**Search over biaxial strain in the (001) plane for a target density of CsF (rock salt)**

Target: a density of 4.94 g/cm³ (within 0.01 g/cm³) for CsF (rock salt). The biaxial strain in the (001) plane is varied and each setting is calculated with PBEsol in SIESTA. The answer is limited to the computed settings, which are -3, -2, -1 and 0 %.

The first run, at 0 %, gives 4.87 g/cm³.

The current result is too low, and stretching a crystal usually lowers its density. The search therefore moves to -1 %. This gives 4.94 g/cm³. The result lies within the tolerance, and the search stops here.